# Searching crystals that contain tin for a target effective electron mass

Which of 14 crystals that contain tin has an effective electron mass of 0.154 mₑ, within 0.020 mₑ? The effective electron mass is calculated for one candidate at a time. The calculations use r2SCAN in GPAW 26.7.0. Earlier calculations give the minimum direct gap of each candidate. The table lists them.

```
candidate           structure  minimum direct gap (eV)
CaSn2PbO6              P4/mmm                     3.41
SiGe4SnN8                  Pm                     2.43
Si3SnO8                  P3m1                     3.96
Ge2SnO6                    C2                     3.46
Si3Ge2Sn                 Imm2                     0.31
HfTiSn2O6               Fm-3m                     2.16
ZrSnSe4                   I-4                     1.43
Hf2GeSnO8                  P2                     3.92
ZrSi3GeSnN8               R3m                     1.41
ZnBeSn2As4                I-4                     0.80
Si5Sn3                     Pm                     0.54
HfSnO3       cubic perovskite                     2.13
WSnO5                  Pmn2_1                     1.52
Sn2Bi2O7                Fd-3m                     3.48
```

The choice is guided by earlier results. In crystals that contain tin, the minimum direct gap and the effective electron mass mostly rise together. A larger minimum direct gap points to a larger effective electron mass.

The first candidate is Si5Sn3. Its effective electron mass comes out at 0.198 mₑ. That is too high. So the next crystal should have a smaller minimum direct gap. The choice is Si3Ge2Sn, with a minimum direct gap of 0.31 eV. It gives 0.163 mₑ. That is close enough to 0.154 mₑ. So this crystal is the answer. It took two runs.